Tuning the volume per atom of Mo4Te7S (Cm) by biaxial strain in the (001) plane

To establish the biaxial strain in the (001) plane that gives Mo4Te7S (Cm) a volume per atom of 24.1 Å³, within 0.1 Å³, a series of rev-vdW-DF2 calculations is run in VASP. Calculations are available only at -2, -1, 0, +1 and +2 %.

Initially, a run is made at 0 %. It returns 24.5 Å³. The value obtained so far is too high. Since stretching a crystal usually gives it more volume, the next setting is -2 %, which gives 23.7 Å³. On a linear estimate from the last two points, the target would be met at about -1.0 %. A run at -1 %, the nearest setting available, gives 24.1 Å³. The result meets the target of 24.1 Å³ within the tolerance, so the search stops after three runs.